There are 12 germanium-doped crystals to choose from. We want one whose substitution energy is 1.77 eV, to within 0.06 eV. The substitution energy is calculated for each candidate in turn, with UPET 0.3.1 at the PET-OMat-S level.

Earlier calculations cover the change in volume per atom of each candidate. The values are collected in this table.

```
candidate,crystal structure,defect,change in volume (%)
AlGaSbAs,Pmm2,"Ge-doped, cell of 32 atoms",0.3
ScGa2InO6,P-3m1,"Ge-doped, cell of 30 atoms",0.5
SiS2,I-42d,"Ge-doped, cell of 48 atoms",0.6
AgP2,P2_1/c,"Ge-doped, cell of 24 atoms",0.9
Al4GaAs5,R3m,"Ge-doped, cell of 30 atoms",0.4
GaIn2BiP2,P3m1,"Ge-doped, cell of 24 atoms",-3.0
AlCo,P4/mmm,"Ge-doped, −0.5% biaxial strain in the (001) plane, cell of 32 atoms",0.2
LuRu2Si2,I4/mmm,"Ge-doped, cell of 25 atoms",0.7
AlIn5As2P4,Cm,"Ge-doped, cell of 36 atoms",0.9
GaAlP2,Pmc2_1,"Ge-doped, cell of 32 atoms",1.1
MgSiP2,I-42d,"Ge-doped, cell of 40 atoms",1.0
Ti3AlCo4,Im-3m,"Ge-doped, cell of 32 atoms",0.0
```

The choice is guided by earlier results for germanium-doped crystals. They show that a larger change in volume per atom mostly comes with a higher substitution energy.

1. We start with Ge-doped ScGa2InO6. The result is 1.37 eV.
2. Too low. We move to a larger change in volume per atom and try Ge-doped GaAlP2 (1.1 %). The result is 1.78 eV.

This crystal matches the target within the tolerance. The search is done.